# Finding the biaxial strain in the (001) plane that gives C (diamond) a target density

At what biaxial strain in the (001) plane does the density of C (diamond) come to 3.665 g/cm³, within 0.010 g/cm³? To find out, we ran AIREBO calculations in LAMMPS 22 Jul 2025 at several settings. The settings open to us are -2, -1, 0, +1 and +2 %, and no runs are possible in between.

The first run, at +2 %, gives 3.425 g/cm³. Our current value is too low. Physics points the way here: stretching a crystal usually lowers its density. Following that, we moved to 0 % and obtained 3.546 g/cm³.

A straight line through the last two runs reaches the target at about -2.0 %. The nearest available setting is -2 %, and it gives 3.672 g/cm³. That is close enough to the target of 3.665 g/cm³, and no further runs are needed.